**Matching a target band gap within crystals of space group Cm that contain nitrogen**

Among 12 crystals of space group Cm that contain nitrogen, you look for a band gap of 1.93 eV, with a tolerance of 0.07 eV. The calculations run one by one in VASP with rev-vdW-DF2.

Earlier calculations give the formation energy for every candidate. We collect these values in the following table.

| candidate | formation energy (eV/atom) |
|---|---|
| InB3P2N2 | -0.1257 |
| B3PN2 | -0.6920 |
| Al3B3AsN5 | -0.6136 |
| Ta2W4CN5 | -0.6031 |
| GaB4As2N3 | -0.2022 |
| Sc3AlB2N6 | -1.1907 |
| AlB4N5 | -1.1564 |
| AlB4As2N3 | -0.3260 |
| AlB4PN4 | -0.7382 |
| InB5P2N4 | -0.2171 |
| AlB4P2N3 | -0.5313 |
| AlBAsN | -0.3498 |

Past results for crystals of space group Cm that contain nitrogen guide the search. In these crystals a higher formation energy mostly means a smaller band gap. For AlB4P2N3, the first candidate, you obtain 0.66 eV. To raise the value, you take AlB4N5, with a lower formation energy (-1.1564 eV/atom), and obtain 1.94 eV. The value is close enough to 1.93 eV, so this crystal is the answer.